# Search among crystals that contain zirconium for a set formation energy

Among 10 crystals that contain zirconium, one with a formation energy of −1.652 eV/atom (tolerance 0.060 eV/atom) is sought. The formation energy is calculated candidate by candidate using PBEsol in VASP.

The candidates and their volume per atom, taken from earlier calculations, are shown below.

```
candidate	structure	volume per atom (Å³)
ZrTiFe2Pb2Bi2O12	C2	13.60
Zr6GeSnC6	R3m	17.23
Zr2NiPtSn2	R3m	19.97
ZrTi3CrN5	Cm	9.71
Zr2Nb2MoC5	R-3m	11.53
ZrVN2	R-3m	10.12
ZrVGe2	P4/mmm	17.76
Zr2SiN4	spinel	11.69
ZrNbSi2	Pmmm	16.45
ZrNbO4	Pmn2_1	12.25
```

Candidates are picked using a trend seen in earlier results for crystals that contain zirconium, where a larger volume per atom mostly goes with a higher formation energy.

First, ZrNbSi2 is calculated: −0.498 eV/atom. The value is above the target. The next candidate has a smaller volume per atom: Zr2Nb2MoC5, at 11.53 Å³, which gives −0.577 eV/atom. Since this lies above the target, the next candidate is ZrTi3CrN5, with a smaller volume per atom of 9.71 Å³. It gives −1.623 eV/atom. The search is complete after three runs, as this is the crystal sought.